# Exercise: finding a target density of states near the Fermi level among crystals that contain titanium

In this exercise, the density of states near the Fermi level of 16 crystals that contain titanium is calculated one candidate at a time, using r2SCAN+SOC in the unnamed code, until one comes within 0.020 states/eV per atom of 0.825 states/eV per atom. The geometries come from an earlier relaxation with PBEsol.

The mean atomic mass needs no calculation, as it is known for all candidates. It is shown in the table below.

```
candidate           mean atomic mass (u)
Ti3NbSi3Ge (Pm)                    49.17
HfTi3N4 (Pm-3m)                    47.26
TiTaAl6 (C2/m)                     48.84
TiTaC2 (R-3m)                      63.21
HfTiB2 (Pmn2_1)                    61.99
HfTiCN (R3m)                       63.09
TiPt (Pmma)                       121.47
Hf2TiMoN4 (I4/mmm)                 69.60
TiTaW2 (P2/m)                     149.12
TiWC (Cmmm)                        81.24
ZrTiSi2 (Pmn2_1)                   48.82
Hf2TiVSi4 (Pm)                     71.02
TiAlRu2 (Heusler)                  69.25
HfTi2CN2 (I4mm)                    52.37
Ti2CuAg (P4mm)                     66.79
TiRu2W (P4/mmm)                   108.46
```

Earlier results for crystals that contain titanium show that those with a higher mean atomic mass mostly have a higher density of states near the Fermi level, and we use this to guide the choice.

The search begins with TiTaC2, for which the result is 0.268 states/eV per atom.

To bring the value up, we pick a crystal with a higher mean atomic mass: TiPt, at 121.47 u. This gives 0.816 states/eV per atom.

As this falls within the tolerance, the search ends with this crystal, after two runs in total.